We want to find the biaxial strain in the (10-10) plane at which MoSiC2 (R3m) has a volume per atom of 11.84 Å³, give or take 0.04 Å³. The runs use PBE in CP2K 2026.2. The settings available for a run are -2.4, -1.2, 0, +1.2 and +2.4 %, and nothing in between.

The first run, at 0 %, gives 11.77 Å³.
Running +1.2 % next gives 11.96 Å³. This setting was chosen because the value was too low and stretching a crystal usually gives it more volume.
No available setting meets the target. Neighbouring settings 0 % and +1.2 % bracket 11.84 Å³, yet both results fall outside the tolerance. Of the two, 0 % comes closest at 11.77 Å³, and linear interpolation puts the target near +0.4 %.